This entry documents a search for the biaxial strain in the (001) plane at which Fe2Ni (I4/mmm) attains a strain normal to the plane of -1.0 % (tolerance 0.2 %), using PET-OMat-S in UPET. Calculations are available only at the following settings: -2, -1, +1 and +2 %.

The run at -1 %, the first of the series, gives 0.8 %. As a crystal that is stretched in a plane usually gets thinner across it, and the value obtained so far was too high, the search continued with +1 %. The result was -0.9 %. This value lies within the tolerance of the target, and the search stops after two runs.